We look for a crystal among 13 crystals that contain silicon whose transverse speed of sound is 2.305 km/s, within 0.080 km/s. The transverse speed of sound is calculated with MACE-MPA-0, using MACE 0.3.16, for one candidate after the other. The table below lists the mean atomic mass of each candidate, which is already known.

| candidate | mean atomic mass (u) |
|---|---|
| BaPdSiGe2 (I4mm) | 83 |
| ZrSiSn2O8 (Cmm2) | 40 |
| TiSiC2 (R3m) | 25 |
| NiIrSi2 (Pmc2_1) | 77 |
| CoPt3Si2Ge2 (Pm) | 106 |
| La2MgSiO6 (R-3) | 43 |
| PtIr3Si2Ge2 (Pm) | 122 |
| NbSi3C4 (P3m1) | 28 |
| ZrSiC2 (P3m1) | 36 |
| Si3GeC2 (Imm2) | 30 |
| NiPd3Pt4Si8 (Pm) | 86 |
| W2Si3Ge (I4_1md) | 87 |
| Si2Ge3Sn (Imm2) | 65 |

We can narrow the search with a trend seen in earlier results for crystals that contain silicon: those with a higher mean atomic mass mostly have a lower transverse speed of sound. First, we calculate NiPd3Pt4Si8. The result is 2.621 km/s. Too high. The next choice is CoPt3Si2Ge2, with a higher mean atomic mass of 106 u, and it yields 2.335 km/s. The search ends here, as this crystal matches what we were looking for.